The aim is a density of 17.202 g/cm³ for IrRu (WC type), within 0.050 g/cm³. The biaxial strain in the (0001) plane required is searched for with PBE in VASP 6.6.1. Calculations are available for -3.6, -2.4, -1.2 and 0 % only.

The search is started at -2.4 %, which gives 17.802 g/cm³.
The result is too high, and stretching a crystal usually lowers its density. The next setting is therefore 0 %, for which 17.220 g/cm³ is obtained.
This is within the tolerance, and the search is ended.